You wanted to know at which strain along [001] under uniaxial stress TiVCN (P4/mmm) has a transverse strain of 0.42 %, to within 0.04 %. I ran PBEsol in VASP 6.6.1 at several settings to find out. Only -2, -1, +1 and +2 % are available as settings for these runs.

I started at −1 %, which gave 0.20 %.

With the current value too low, and given that a crystal that is stretched in one direction usually shrinks across it, the sensible next step was −2 %. It produced 0.41 %.

This lands close enough to the target of 0.42 %, and the search ended after two runs.